The target is a band gap of 0.66 eV for SnSe (GeS type), with a tolerance of 0.03 eV. Runs with r2SCAN+rVV10 in the unnamed code are made at different values of the pressure until it is met. Calculations are available only at 0, 0.9, 2.1 and 4.5 GPa.

A first run at 0 GPa gives 0.89 eV. The first run used an extreme setting, and its value was too high. Only settings on one side therefore remain. The next run uses 0.9 GPa. It gives 0.79 eV. A straight line through the last two runs reaches the target at about 2.07 GPa. The nearest available setting is 2.1 GPa, which gives 0.67 eV. This meets the target of 0.66 eV within the tolerance. Three runs were needed in total.